We look for a crystal among 10 silver-doped crystals whose substitution energy is 3.88 eV, to within 0.10 eV. Each candidate is calculated in turn, using PBEsol in the unnamed plane-wave code. The table below gives the distance to the site's neighbours of each candidate, taken from earlier calculations.

<table>
<tr><th>candidate</th><th>crystal structure</th><th>defect</th><th>mean distance to neighbours (Å)</th></tr>
<tr><td>Ti2PdPt9</td><td>P4/mmm</td><td>Ag-doped, cell of 24 atoms</td><td>2.79</td></tr>
<tr><td>ZnO</td><td>zinc blende</td><td>Ag-doped, cell of 32 atoms</td><td>2.20</td></tr>
<tr><td>MgZnO2</td><td>Pmc2_1</td><td>Ag-doped, cell of 32 atoms</td><td>2.19</td></tr>
<tr><td>PtS</td><td>P4_2/m</td><td>Ag-doped, cell of 32 atoms</td><td>2.45</td></tr>
<tr><td>ZnHg2Te3</td><td>C2</td><td>Ag-doped, cell of 24 atoms</td><td>2.70</td></tr>
<tr><td>MgSiP2</td><td>I-42d</td><td>Ag-doped, cell of 40 atoms</td><td>2.48</td></tr>
<tr><td>Cu3Pt</td><td>Cu3Au type</td><td>Ag-doped, cell of 32 atoms</td><td>2.61</td></tr>
<tr><td>Au2PdSn3</td><td>R-3c</td><td>Ag-doped, cell of 24 atoms</td><td>2.85</td></tr>
<tr><td>ZnS</td><td>R3m</td><td>Ag-doped, cell of 30 atoms</td><td>2.44</td></tr>
<tr><td>Zn2HgTe2Se</td><td>Cm</td><td>Ag-doped, +4.5% biaxial strain in the (10-10) plane, cell of 24 atoms</td><td>2.67</td></tr>
</table>

Within silver-doped crystals, the distances to the site's neighbours and substitution energies from earlier results mostly move in opposite directions. A larger distance to the site's neighbours thus points to a lower substitution energy. This guides which candidate is tried next.

We start with Ag-doped Cu3Pt. The calculation gives 0.63 eV. The target is higher than this result. A candidate with a smaller distance to the site's neighbours is therefore chosen. Ag-doped ZnO, at 2.20 Å, gives 3.92 eV. This crystal meets the requirement. The search ends after two runs.